We searched for the biaxial strain in the (001) plane that brings the density of BP (zinc blende) to 2.85 g/cm³ within 0.01 g/cm³, using PBEsol in SIESTA. No setting other than 0, +0.75, +1.5 and +2.25 % can be run.

Starting at 0 %, we obtain 2.94 g/cm³.
The value so far is too high. Since stretching a crystal usually lowers its density, the next setting is +1.5 %, which gives 2.88 g/cm³.
A straight line through the last two runs reaches the target near +2.25 %. The nearest available setting, +2.25 %, gives 2.85 g/cm³.
That is within tolerance, so no further run is needed. The search took three runs.

Every run, listed in the order it was made:

| strain (%) | density (g/cm³) |
|---|---|
| 0 | 2.94 |
| 1.5 | 2.88 |
| 2.25 | 2.85 |